For ZrHfO4 (P2_1/m), the biaxial strain in the (001) plane is sought at which the volume per atom equals 11.04 Å³, within 0.02 Å³. Calculations with PET-OMat-S+D3(BJ), carried out in UPET 0.3.1, provide the answer. Only the settings -1.6, -0.8, 0, +0.8 and +1.6 % are accessible to calculation.

A first calculation at 0 % yields 11.16 Å³. At this stage the result is too high. It is known that stretching a crystal usually gives it more volume, and the search therefore moves to -0.8 %, where the value is 11.05 Å³. This result agrees with the target of 11.04 Å³ within the tolerance, and the search ends after two runs.